The question is simple to state: what biaxial strain in the (0001) plane gives Zn2Cd2HgS5 (R3m) a density of 5.11 g/cm³, to within 0.01 g/cm³? Calculations with Stillinger-Weber in LAMMPS 22 Jul 2025 provide the answer. The settings at which I am able to carry out runs are 0, +1, +2 and +3 %.

I begin at 0 %, which gives 5.24 g/cm³. My result is too high at this point. Since stretching a crystal usually lowers its density, the next setting should be +1 %. It gives 5.17 g/cm³. A straight line through the last two runs reaches the target at about +1.9 %. The nearest setting available is +2 %, which gives 5.11 g/cm³. That is close enough to the target of 5.11 g/cm³, and I stop after three runs.

Here, in the order in which I made them, are all the runs discussed so far.

| strain (%) | density (g/cm³) |
|---|---|
| 0 | 5.24 |
| 1 | 5.17 |
| 2 | 5.11 |